**Which of the crystals of three elements reaches a given Young's modulus**

The runs below search 9 crystals of three elements for one whose Young's modulus is 103.23 GPa, allowing 9.00 GPa either way. Each run covers one candidate and uses rigid-ion Morse in LAMMPS 22 Jul 2025. The following table collects the volume per atom of the candidates, as found in earlier calculations.

\begin{tabular}{lrr}
\hline
candidate & structure & volume per atom (Å³) \\
\hline
MgZnO2 & Pmc2\_1 & 11.849 \\
Mg2SnO4 & spinel & 11.598 \\
Sr6GeO8 & Fm-3m & 16.976 \\
MgSiO3 & R3c & 8.896 \\
MgZn4O5 & R3m & 11.743 \\
TiSi3O8 & P2/m & 8.844 \\
LiAl5O8 & Pmna & 8.562 \\
CaZn5O6 & P31m & 12.522 \\
ZrGeO4 & P2\_12\_12 & 10.980 \\
\hline
\end{tabular}

Within crystals of three elements, previous results show an opposite trend between the two properties: as the volume per atom increases, the Young's modulus mostly decreases. The next candidate is chosen with this in mind.

For the first candidate, LiAl5O8, the calculation gives 292.34 GPa.

The last result is too high, so a crystal with a larger volume per atom is next: CaZn5O6, whose volume per atom is 12.522 Å³. It gives 86.43 GPa.

Drawing a straight line through the last two points gives a volume per atom of roughly 12.199 Å³ for the target, and the nearest remaining candidate, MgZnO2 (11.849 Å³), yields 94.60 GPa.

The search stops here, since this crystal is the one that was looked for.